We search 15 crystals of three elements for one with an elastic constant C12 of 93.07 GPa, give or take 4.00 GPa, running MACE-MPA-0 in MACE for one candidate at a time.

Below, the table gives each candidate with its volume per atom from earlier calculations.

| candidate | structure | volume per atom (Å³) |
|---|---|---|
| CaAlCd | P-62m | 24.21 |
| NiPdSi4 | P4/mmm | 14.98 |
| Ti4VN5 | R-3m | 9.34 |
| Cu3Au3Sn2 | R-3m | 17.34 |
| TiAl2Cu | P4/mmm | 14.60 |
| SrGeS3 | cubic perovskite | 22.33 |
| LiFeO2 | R3m | 10.05 |
| Al2CoMo | P4/mmm | 13.29 |
| Zn2AgAu | Heusler | 16.07 |
| Co4Ag5Sn3 | P3m1 | 16.45 |
| Ga2In5N7 | R3m | 14.89 |
| NaCrS2 | R-3m | 18.24 |
| Ge3Sn3P8 | R-3m | 22.01 |
| HfSiC2 | R3m | 13.45 |
| LiNiSn2 | P-3m1 | 20.47 |

Earlier results for crystals of three elements show that those with a larger volume per atom mostly have a lower elastic constant C12. This guides the choice of candidates.

Starting candidate CaAlCd. Result: 17.64 GPa. Below target, so a smaller volume per atom is next: Zn2AgAu (16.07 Å³) gives 100.06 GPa. A straight line through the last two results puts the target at a volume per atom of about 16.76 Å³. Of the candidates left, Co4Ag5Sn3 comes nearest (16.45 Å³) and gives 92.58 GPa. This crystal fits 93.07 GPa, so the search closes after three runs.